## On the choice of share of Hf replaced by W that gives HfO2 (P2_1/c) a desired lattice parameter b

We ask what share of Hf replaced by W brings the lattice parameter b of HfO2 (P2_1/c) to 5.07 Å, allowing a deviation of 0.03 Å. The answer is sought through calculations with PBE in VASP. Runs are possible at no settings other than 0, 25, 50, 75 and 100 %, so the question can be answered only to within the spacing of this set.

The search opens with a run at 100 %, which gives 4.57 Å. The search began at an end of the available settings, where the result proved too low. With every remaining option on the opposite side, the natural next step was 75 %, and it produced 4.80 Å. On a linear estimate based on the last two runs the target lies at roughly 46 %. Of the settings available, 50 % comes closest, and there the result is 5.07 Å. The run at 50 % gives 5.07 Å, which lies within the tolerance, so 50 % is the answer.

A complete record of the runs, listed in the order of their execution, is given in the table below.

```
share replaced (%),b (Å)
100,4.57
75,4.80
50,5.07
```